**Step by step: matching a target volume per atom among crystals of space group Im-3m**

Here we search among 11 crystals of space group Im-3m for a volume per atom of 8.00 Å³. A result within 0.80 Å³ counts as a match. We calculate the candidates one after another with PBE in VASP.

The following table gives the mean atomic mass of each candidate. These values are known before the search begins.

```
candidate,mean atomic mass (u)
InAs3,85
Cd4Te,115
B5Bi3,85
PbB4,50
CaB12,13
Li5Au3,78
Sn3C,92
Sb,122
Al4NiPd3,61
Ti4Ru,59
PbF6,46
```

Let us use what is already known about crystals of space group Im-3m. For these crystals, earlier results show that a higher mean atomic mass mostly comes with a larger volume per atom, and this helps us decide which candidate to try.

First we take InAs3, for which the volume per atom is 21.98 Å³. To bring the value down, a crystal with a lower mean atomic mass is needed. PbF6, with a mean atomic mass of 46 u, gives 17.15 Å³. The result is above the target. Moving to a lower mean atomic mass leads to CaB12, whose mean atomic mass is 13 u. The calculation gives 8.53 Å³. Because this result is within the tolerance, this crystal is the one we were looking for.